# Search over the pressure for a target lattice parameter c of Hf3Si3N8 (C2)

Using r2SCAN in VASP, we searched for the pressure at which the lattice parameter c of Hf3Si3N8 (C2) came to 6.500 Å, within 0.005 Å. The only settings at which runs could be carried out were 0, 5, 10 and 20 GPa.

At 10 GPa, the first calculation gave 6.513 Å.

At this point the value was too high. From physics, pressure usually shortens the lattice parameters. Following this, 20 GPa was run next and gave 6.499 Å.

This met the target of 6.500 Å within the tolerance, so the search was complete.